We seek the pressure that brings the volume per atom of GaN (wurtzite) to 11.070 Å³, within 0.030 Å³, using Stillinger-Weber calculations in LAMMPS 22 Jul 2025. The admissible settings are 0, 4, 8 and 12 GPa, and no others.

At 0 GPa, the first run gives 11.484 Å³.

The value so far is too high. Since pressure lowers the volume per atom, the next setting is 8 GPa, on the side this indicates. It gives 11.066 Å³.

That meets the target of 11.070 Å³ within the tolerance, so no further run is needed.